To establish the biaxial strain in the (0001) plane that gives Ta2C (CdI2 type) a mean nearest-neighbour distance of 2.1534 Å (tolerance 0.0007 Å), a series of LDA calculations was performed with SIESTA 5.4.2. Runs are available at -1.5, -1, -0.5 and 0 % and at no other settings.

The first calculation, at 0 %, gave 2.1664 Å. The value obtained so far was too high. Since stretching a crystal usually moves its atoms apart, the next run used -1 %, which gave 2.1575 Å. From a linear estimate through the last two runs, the target should be reached at roughly -1.46 %. At -1.5 %, the closest accessible setting, the value was 2.1531 Å. The result is within the tolerance, and no further runs were needed. In total the search took three runs.